# Which of the crystals that contain lead has the wanted volume per atom

Which of 13 crystals that contain lead has a volume per atom of 15.9 Å³, within 0.6 Å³? We calculate the volume per atom one candidate at a time with PBEsol in VASP. The table below lists the known mean atomic mass of each candidate.

```
candidate,structure,mean atomic mass (u)
MgFePb2O4,Pmmm,69.8
Zr2TiSnPb4O12,I4mm,68.5
Sn4Pb2Se3S3,P2/m,101.9
CoCu2PbSe4,I-42m,88.6
CdPb3Te3Se,P4/mmm,149.5
AlPb3,Cu3Au type,162.1
SrZrSnPbO6,F-43m,60.1
Ta3Nb3Pb2,Pmm2,154.5
Pb3IF5,Cmc2_1,93.7
Si5Ge6Pb,Pmm2,65.3
Li2CuPb,F-43m,71.2
BaPb2S3,P-3m1,108.0
HfSi3PbO9,P-6c2,43.9
```

For crystals that contain lead, earlier results link a higher mean atomic mass mostly to a larger volume per atom. We pick candidates with this in mind.

The first candidate is CoCu2PbSe4, and its volume per atom comes out as 22.4 Å³. We need a lower mean atomic mass and take HfSi3PbO9, with 43.9 u. It returns 13.6 Å³. Fitting a straight line to the last two results places the target at a mean atomic mass of about 55.6 u. SrZrSnPbO6, at 60.1 u, is the closest of those left, and its result is 13.8 Å³. The result falls short of the target. Next comes Li2CuPb, whose mean atomic mass is higher at 71.2 u, and it yields 16.0 Å³. With this the target 15.9 Å³ is reached, and this crystal is our answer. The search uses four runs.